### Finding a crystal with a wanted band gap among crystals that contain zirconium

There are 11 crystals that contain zirconium to choose from, and the one wanted has a band gap of 2.280 eV, to within 0.100 eV. Its band gap is found by calculations with PBEsol in GPAW 26.7.0, done for one candidate after another. A separate method, PBE, was used to relax the crystal structures before these calculations were made. Before the search starts, the mean atomic mass of each candidate is known. The values are given below.

```
candidate          structure  mean atomic mass (u)
ZrMoN2                 P-6m2                    54
K2ZrZnO4               F-43m                    37
Ba2SrZr3O9             P-3m1                    52
Ba3ZrTi2O9              Amm2                    50
BaCaZr2O6               Cmmm                    46
Zr2HfO6               I4/mmm                    51
RbLaZr2O6               Amm2                    50
Zr2HfTiO8              I-42m                    45
Zr2HfGeS8               C222                    58
SrZrO3      cubic perovskite                    45
ZrSi                    Pnma                    60
```

Earlier results for crystals that contain zirconium show that those with a higher mean atomic mass mostly have a lower value of the band gap. This was used to guide the choice of candidates.

The first candidate is ZrSi, and its band gap comes out as 0.000 eV. Since the result is below the target, a crystal with a lower mean atomic mass is chosen next. This is Ba3ZrTi2O9, whose mean atomic mass is 50 u, and it gives 2.278 eV. Since this lies within the tolerance, this crystal is the one being searched for.